Using Quantum ESPRESSO 7.5 with PBEsol, we calculate the density of states near the Fermi level of 12 crystals that contain tungsten one by one until one comes to 1.40 states/eV per atom, within 0.04 states/eV per atom.

The table lists the mean nearest-neighbour distance for each candidate, taken from earlier calculations.

| candidate | mean nearest-neighbour distance (Å) |
|---|---|
| NbW3 (Cu3Au type) | 2.85 |
| WMo (Cmme) | 2.71 |
| Ta2W2Mo (Cm) | 2.74 |
| TiAl2W (Pmmm) | 2.70 |
| TiW (Cmmm) | 2.71 |
| NbW4 (R-3m) | 2.74 |
| ZrWGe (Ima2) | 2.66 |
| WMoO5 (Amm2) | 1.90 |
| TaW (Cmm2) | 2.74 |
| TaAgW2 (Cmm2) | 2.72 |
| AlW3 (Pm-3n) | 2.55 |
| WMoSi4 (C2/m) | 2.59 |

Among crystals that contain tungsten, a larger mean nearest-neighbour distance has mostly gone with a higher density of states near the Fermi level in earlier results, and the search uses this as a guide.

1. The calculation for NbW4, the first candidate, yields a density of states near the Fermi level of 0.39 states/eV per atom.
2. Since the value is below the target, we turn to NbW3, with a larger mean nearest-neighbour distance of 2.85 Å. It returns 1.42 states/eV per atom.

This crystal falls within the tolerance and is therefore the match. The search took two runs.